A crystal of specified surface energy from films that contain indium

The 12 films that contain indium are searched for a surface energy of 0.96 J/m², within 0.08 J/m², by calculating one candidate at a time with PBE in Quantum ESPRESSO. The mean nearest-neighbour distance of each candidate is known from earlier calculations:

| candidate | crystal structure | film | mean nearest-neighbour distance (Å) |
|---|---|---|---|
| Sc3InN4(11-20) | R-3m | 4.9 Å | 2.19 |
| In5As2P3(11-20) | R3m | 6.4 Å | 2.59 |
| Al2GaInN4(100) | I-4 | 4.6 Å | 1.84 |
| AlIn4P5(11-20) | R3m | 4.1 Å | 2.45 |
| In4SbAsP2(010) | Cm | 10.9 Å | 2.61 |
| InGaZnO4(11-20) | R3m | 6.7 Å | 1.96 |
| AlInO3(100) | C2/m | 6.4 Å | 1.87 |
| InCuSeS(11-20) | R3m | 6.0 Å | 2.36 |
| ZrInCN(110) | P4/mmm | 9.3 Å | 2.21 |
| In4AuIr(11-20) | R-3m | 4.6 Å | 2.73 |
| K2InTl(110) | F-43m | 5.8 Å | 3.20 |
| AlInCu2Se4(11-20) | P-3m1 | 5.9 Å | 2.41 |

In earlier results for films that contain indium, the surface energy is mostly lower where the mean nearest-neighbour distance is larger. Candidates are chosen accordingly. The first candidate is In4AuIr(11-20), with a surface energy of 0.70 J/m². Since the value is too low, the search moves to a smaller mean nearest-neighbour distance: In5As2P3(11-20) (2.59 Å), giving 0.55 J/m². Contrary to the rule of thumb, the value for In5As2P3(11-20) departs from the target. Other factors than mean nearest-neighbour distance matter, and the search goes on. Since the value is too low, the search moves to a smaller mean nearest-neighbour distance: InCuSeS(11-20) (2.36 Å), giving 0.30 J/m². InCuSeS(11-20) moved the result away from the target, so the mean nearest-neighbour distance is not the only factor. The search continues. Since the value is too low, the search moves to a smaller mean nearest-neighbour distance: InGaZnO4(11-20) (1.96 Å), giving 0.93 J/m². With the result inside the tolerance of the target, this crystal is the one sought. The search took four runs.